Looking for the right minimum direct gap among crystals of three elements

In this exercise, we search 13 crystals of three elements for one with a minimum direct gap of 2.158 eV, to within 0.100 eV. Each candidate is calculated separately with PBE0 in VASP. All calculations start from structures relaxed beforehand with PBE.

The table below lists the mean atomic mass of each candidate, which is already known.

```
candidate,structure,mean atomic mass (u)
ScGaN2,P-4m2,35.67
TiC2O6,C222,18.65
ZrHfS4,Pmmn,66.33
Cd6Se5S,Cm,91.78
ScIn3O6,R3,48.54
BaMg2Bi2,P-3m1,120.78
Nb2Pd3Se8,Pbam,87.45
SiGeO4,P2_1/c,27.45
ZrSiC2,P6_3mc,35.83
Hf3TiO8,P-4m2,59.28
Zn5SnS6,P3m1,53.16
HfSiO4,P2_1/c,45.10
Na5AgF6,P2/m,28.07
```

We pick candidates with one trend in mind. In earlier results for crystals of three elements, a higher mean atomic mass mostly came with a smaller minimum direct gap.

1. Our first run is for SiGeO4, which gives 5.365 eV.
2. The value is too high, so we choose Cd6Se5S, which has a higher mean atomic mass of 91.78 u. The calculation gives 2.187 eV.

That is close enough to the target of 2.158 eV, so the search ends with this crystal after two runs.